The search concerns 10 crystals that contain mercury, of which one with a formation energy of −0.346 eV/atom (within 0.007 eV/atom) is wanted. Each formation energy is calculated separately with PBEsol in VASP.

The table below gives the mean atomic mass, which is known beforehand for each candidate.

| candidate | mean atomic mass (u) |
|---|---|
| ZnCdHgS3 (Imm2) | 79.1 |
| ZnCd2HgSe3S (Pm) | 95.0 |
| Ga5Hg (P-6m2) | 91.5 |
| Cd6Hg2Se5S3 (R3m) | 97.9 |
| TiHgCO (P3m1) | 69.1 |
| Zn3HgTe2Se2 (P3m1) | 101.2 |
| K4HgAsP (R3m) | 66.1 |
| HgPt10Si2Pb (Pmmm) | 172.5 |
| Cd2HgS3 (Cmc2_1) | 86.9 |
| Zn2HgTe2Se (P3m1) | 110.9 |

Among crystals that contain mercury, a higher formation energy is mostly seen where the mean atomic mass is higher, according to earlier results. This guides the selection.

The first candidate is Cd2HgS3, for which a formation energy of −0.469 eV/atom is obtained.

Too low a value is obtained, so the search moves to a higher mean atomic mass. For Zn3HgTe2Se2, with 101.2 u, the result is −0.386 eV/atom.

The last two results, joined by a straight line, suggest a mean atomic mass of about 108.1 u. Among those left, Zn2HgTe2Se (110.9 u) is closest, and it gives −0.343 eV/atom.

The target is met by this crystal, so no further candidates are examined.